We need the biaxial strain in the (001) plane that brings the volume per atom of CaCrO4 (I4_1/amd) to 14.443 Å³, within 0.030 Å³. Runs are made with PET-OMat-S in UPET. Results can be obtained only for -1.5, -0.75, 0, +0.75 and +1.5 %.

At +1.5 %, the first calculation gives 14.502 Å³. The value so far is too high. Since stretching a crystal usually gives it more volume, the next setting is 0 %. It gives 14.177 Å³.

The results at 0 % and +1.5 % bracket the target. We run at +0.75 %. Result: 14.337 Å³. No setting meets the tolerance. The target 14.443 Å³ lies between the results for +0.75 % and +1.5 %, two neighbouring settings. Neither is close enough. The nearest is +1.5 %, with 14.502 Å³. A straight line between the two results reaches the target at about +1.23 %.